Finding the strain along [11-20] under uniaxial stress that gives CoCu2Pt2 (R3m) a chosen volume per atom

Using the unnamed code with PBEsol, we search for the strain along [11-20] under uniaxial stress giving CoCu2Pt2 (R3m) a volume per atom of 13.009 Å³, within 0.010 Å³. The available settings are -3, -1.5, 0, +1.5 and +3 %, and runs are limited to these.

The first run, at 0 %, gives 12.938 Å³. So far the result is too low. Given that stretching a crystal usually gives it more volume, +1.5 % is the natural next step, and it gives 13.010 Å³. The target of 13.009 Å³ is thus met within the tolerance after two runs. Between the runs, an interpolation puts exactly 13.009 Å³ at about +1.48 %.